Determining the pressure needed for a given lattice parameter c of La2ScAlO6 (P4/mmm)

In this example we ask at which pressure the lattice parameter c of La2ScAlO6 (P4/mmm) reaches 7.74 Å, within 0.01 Å. We answer the question with calculations using PBE in VASP 6.6.1. In the present case, a calculation can be run at 0, 5, 10 and 20 GPa only.

At 0 GPa, the calculated value is 7.81 Å. The current value is too high. From physics we expect the following: pressure usually shortens the lattice parameters. Following this, we continue with 10 GPa and obtain 7.68 Å.

Assuming a straight line through the two most recent points, we expect the target at about 5.4 GPa. The run at 5 GPa, the nearest available setting, gives 7.74 Å. This lies within the tolerance, and we stop the search at this point.